# Selecting the share of Ge replaced by Si for a given mean nearest-neighbour distance in GeSeS (Pc)

For GeSeS (Pc), the share of Ge replaced by Si is to be found at which the mean nearest-neighbour distance equals 2.1830 Å within 0.0030 Å. To this end, a series of calculations is performed in UPET 0.3.1 with PET-OMAD-S+D3(BJ). Runs were possible at 0, 25, 50, 75 and 100 % only, and the discussion below is confined to these settings.

As a starting point, the calculation at 0 % gives 2.2726 Å.

With the initial run placed at the end of the range and its result lying above the target, every remaining candidate setting lies on a single side. Of these, 25 % is taken next, and it gives 2.2334 Å.

A straight line through the last two results reaches the target at about 57 %. The nearest available setting is 50 %, which gives 2.1977 Å.

Proceeding in the same direction, as the last step was insufficient, the next run at 75 % yields 2.1907 Å.

The last step moved the value in the right direction but not far enough. The next calculation is therefore made further on, at 100 %, and gives 2.1834 Å.

This lies within the tolerance, and the search therefore ends after five runs.

In summary, the complete sequence of runs is set out in the following table.

```
share replaced (%)	mean nearest-neighbour distance (Å)
0	2.2726
25	2.2334
50	2.1977
75	2.1907
100	2.1834
```